Using optB88-vdW in CP2K, we look for the shear strain between [1-100] and [11-20] at which Co2NiSi6 (P-3m1) has a mean nearest-neighbour distance of 2.3085 Å, give or take 0.0005 Å. In this workflow the setting can take the values 0, +1.8, +3.6 and +5.4 % and nothing in between.

We start at +3.6 % and obtain 2.3047 Å.

Since the result is too low and a single point says nothing about the direction, we add a run at +5.4 %, which gives 2.3006 Å.

A straight line through the last two runs reaches the target at about +1.9 %. The nearest setting available is +1.8 %, which gives 2.3082 Å.

This meets the target within the tolerance, and the search is complete after three runs.

For reference, all of the runs are collected here in the order they were carried out.

```
strain (%)	mean nearest-neighbour distance (Å)
3.6	2.3047
5.4	2.3006
1.8	2.3082
```